# The elastic constant C44 of crystals that contain zirconium: a search for a set value

Here we have 10 crystals that contain zirconium. We want one whose elastic constant C44 is 88 GPa, give or take 3 GPa. The runs use LDA in VASP 6.6.1, one candidate at a time. For each candidate, earlier calculations provide the volume per atom. The following table collects them.

| candidate | structure | volume per atom (Å³) |
|---|---|---|
| Sr2ZrPbO6 | P4/mmm | 14.21 |
| ZrGe2SnO6 | P4/mmm | 13.01 |
| ZrGe | rock salt | 19.42 |
| ZrHfSiGeO8 | I-4m2 | 10.99 |
| ZrTiSn2S2O4 | I4mm | 16.34 |
| CaZrO3 | P3m1 | 12.05 |
| BaZrO3 | cubic perovskite | 14.41 |
| BaSrZr2O6 | Fm-3m | 14.12 |
| PbZrO3 | cubic perovskite | 13.93 |
| ZrPtSi | half-Heusler | 18.42 |

Earlier results for crystals that contain zirconium show a pattern. Those with a larger volume per atom mostly have a lower elastic constant C44. We use this to choose the next candidate.

The first candidate is ZrTiSn2S2O4. Its elastic constant C44 comes out as 24 GPa. The result is too low. A crystal with a smaller volume per atom should help. We choose ZrHfSiGeO8, at 10.99 Å³, and get 98 GPa. The straight line through the last two results reaches the target at a volume per atom of about 11.71 Å³, and CaZrO3 (12.05 Å³) is closest among those left. It gives 88 GPa. It is within the tolerance, so the search ends with this crystal.